**Adjusting the thickness of a film with (001) faces to set the electron affinity of AlN (rock salt)**

The question was at which thickness of a film with (001) faces the electron affinity of AlN (rock salt) would reach 1.46 eV, within 0.02 eV. Calculations with PBEsol in GPAW were used to answer it. Before these calculations, the structures had been relaxed with a different method, r2SCAN. Calculations could be performed at 6.1, 10.1, 14.2 and 18.2 Å, and at these settings alone.

The search began at 10.1 Å, where the value came out at 1.19 eV.

As the result lay below the target and the direction was not yet known, a second run was made at 6.1 Å. This gave 1.46 eV. This lay within the tolerance of the target, and the search ended there after two runs.